Which of 10 crystals of space group R-3m has a maximum zone-centre phonon frequency without LO shift of 195.22 cm⁻¹, within 20.00 cm⁻¹? Candidates are calculated one at a time with SevenNet-l3i5 in SevenNet 0.13.0. From earlier calculations, the volume per atom of each candidate is known. The values are given in the following table.

```
candidate,volume per atom (Å³)
SrCa3O4,15.0
KInSe2,28.2
Nb5C2N3,11.2
AgBiS2,22.7
Hf2Ga2InN5,12.6
Sb,32.1
Au2C3I,15.5
Mn2HgIr4Ge,14.8
K4HgP2,36.6
Mg2Cu3Au,15.6
```

The choice was guided by earlier results for crystals of space group R-3m, in which a larger volume per atom mostly comes with a lower maximum zone-centre phonon frequency without LO shift.

The first candidate is Hf2Ga2InN5, with a maximum zone-centre phonon frequency without LO shift of 590.37 cm⁻¹. The result is too high, so a crystal with a larger volume per atom is chosen next: Sb, with 32.1 Å³. It gives 150.10 cm⁻¹. A straight line through the last two results puts the target at a volume per atom of about 30.1 Å³. Of the crystals left, KInSe2 comes nearest, at 28.2 Å³, and gives 156.92 cm⁻¹. The value is under the target. Next is AgBiS2, whose volume per atom is smaller, at 22.7 Å³. The result is 238.71 cm⁻¹. Based on the results and the rule used to guide the search, the crystal sought should have a volume per atom between 22.7 Å³ and 28.2 Å³. None of the remaining candidates falls within these limits, so the search was stopped. The nearest value came from KInSe2 (156.92 cm⁻¹).